We want the strain along [010] under uniaxial stress at which TaNO (C2/m) has a band gap of 2.13 eV. A deviation of up to 0.01 eV is acceptable. The calculations use PBEsol in VASP 6.6.1. The calculations are limited to the settings 0, +0.75, +1.5 and +2.25 %.

We begin at 0 %. The result is 2.19 eV. The first setting lies at the end of the range. Its value is too high. So the search continues on the one side that is left, with +0.75 %. This gives 2.13 eV. The tolerance is met. The search took two runs.